The question for HfO2 (rutile) is at which pressure its minimum direct gap reaches 4.008 eV, within 0.008 eV. We answer it with WC calculations in Quantum ESPRESSO. We can run the calculation at 0, 3, 6 and 12 GPa, but not at settings between these values.

At 0 GPa, the starting point, the result is 3.927 eV. The first run already used the setting at the end of the range, and its value came out too low. Only settings on one side remain, so the next run used 3 GPa, which gave 3.970 eV. Taking a straight line through the last two runs, we expect the target near 5.7 GPa. The run at 6 GPa, the nearest setting available, gives 4.012 eV. This result is inside the tolerance, so the search is complete.